# Cs2LiInCl6 (P4/mmm): finding the biaxial strain in the (001) plane that gives a chosen in-plane stress

Using PBEsol in GPAW 26.7.0, I searched for the biaxial strain in the (001) plane that brings the in-plane stress of Cs2LiInCl6 (P4/mmm) to 0.89 GPa, within 0.10 GPa. The available settings are -1.6, -0.8, +0.8 and +1.6 %. No runs are possible between or beyond these values.

I started at -1.6 %, which gave -1.08 GPa. The value so far is too low. Since more stretching needs more tensile stress, I moved to -0.8 %, which gave -0.52 GPa.

The direction was right, but the step was too short, so the next run was at +0.8 %. It gave 0.47 GPa. Following a straight line through the last two runs leads to about +1.48 %. The nearest available setting, +1.6 %, gave 0.91 GPa. Since this lies within the tolerance, no further runs were needed. The search took four runs in total.

Here is the complete list of runs, in the sequence in which I made them:

```
strain (%)  in-plane stress (GPa)
-1.6                        -1.08
-0.8                        -0.52
0.8                          0.47
1.6                          0.91
```